Calculations with r2SCAN in the unnamed plane-wave code are made for one candidate at a time to find which of 11 crystals of four elements has a bulk modulus of 59.9 GPa to within 6.0 GPa. Table of volumes per atom for all candidates, taken from earlier calculations:

| candidate | structure | volume per atom (Å³) |
|---|---|---|
| ZnAlSbSe | R3m | 26.24 |
| BaSrTi2O6 | Fm-3m | 12.35 |
| Al6CoRh2Ru3 | Cmmm | 12.95 |
| Sr2Ca2Bi2O | Imm2 | 29.44 |
| HfTaNb2C4 | P4/mmm | 11.48 |
| Cs2TaNbO6 | P4/mmm | 13.94 |
| Y3Sc2InP6 | P3m1 | 21.21 |
| MnAlNiRh | Pmmm | 12.93 |
| ScAlIn2O4 | P-3m1 | 13.02 |
| In2Cu2Se3S | C2 | 23.68 |
| AlGaBAs3 | P3m1 | 19.80 |

For crystals of four elements, earlier results link a larger volume per atom to a mostly lower bulk modulus. The next candidate is chosen on that basis.

The search begins with Sr2Ca2Bi2O, for which the result is 39.0 GPa.

This is too low, so a crystal with a smaller volume per atom is next: In2Cu2Se3S, with 23.68 Å³. It gives 64.1 GPa.

The value agrees with 59.9 GPa within tolerance, which identifies this crystal as the one being searched for.